Goal: among 13 crystals that contain indium, a crystal with a band gap of 3.63 eV (within 0.20 eV). Each candidate was run singly with GLLB-SC in GPAW. Before these runs, the structures had been relaxed using r2SCAN.

Candidates, with their mean atomic mass already known:

| candidate | structure | mean atomic mass (u) |
|---|---|---|
| K3InCl6 | Fm-3m | 44.5 |
| Al2GaInO6 | R3 | 33.5 |
| InCl | CsCl type | 75.1 |
| GaInO3 | R-3 | 46.5 |
| AlInP2 | R3m | 50.9 |
| AlInP2 | P3m1 | 50.9 |
| InAgS2 | P-4m2 | 71.7 |
| Al2GaInN4 | Cm | 36.8 |
| Al3InN4 | Pm | 31.5 |
| Al2InSb3 | I-4m2 | 89.0 |
| ScInBi2O6 | R3 | 67.4 |
| In2Ge2O7 | Fd-3m | 44.3 |
| In2O3 | C2/m | 55.5 |

Among crystals that contain indium, a higher mean atomic mass had mostly gone with a smaller band gap in earlier results. The search was steered by this.

First candidate: InAgS2. Its band gap came out as 1.24 eV. Below target, so the search went to GaInO3, whose mean atomic mass of 46.5 u is lower. Result: 3.70 eV. Its result lay within the tolerance, so this was the crystal looked for. The search ended after two runs.